Problem: find one of 11 crystals that contain oxygen with an elastic constant C13 of 93.42 GPa, allowing 0.70 GPa. Calculations use PBEsol+U in the unnamed code, one candidate at a time.

The mean nearest-neighbour distance of each candidate is known from earlier calculations and is listed below.

| candidate | structure | mean nearest-neighbour distance (Å) |
|---|---|---|
| CuScO2 | R-3m | 1.9059 |
| KLaSn2O6 | P4/mmm | 2.1833 |
| ScAgO2 | R-3m | 2.0646 |
| KLaZr2O6 | P4/mmm | 2.2154 |
| SrCeO3 | P3m1 | 2.2820 |
| Mg3Zn2CdO6 | P31m | 1.9920 |
| ScAuO2 | R-3m | 2.0480 |
| Ba2ZrSnO6 | P4/mmm | 2.2368 |
| HfTiPb2O6 | P4mm | 2.0469 |
| Ba2ZrHfO6 | P4/mmm | 2.2541 |
| Ba2ZrTiO6 | P4/mmm | 2.1718 |

For crystals that contain oxygen, earlier results indicate that the elastic constant C13 is mostly lower where the mean nearest-neighbour distance is larger. The choice of candidates follows this trend.

The first run concerns Ba2ZrSnO6 and gives 85.75 GPa. The result falls short of the target. We therefore choose Ba2ZrTiO6, whose mean nearest-neighbour distance is smaller (2.1718 Å), and obtain 93.49 GPa. This crystal is the one sought, and the search ends.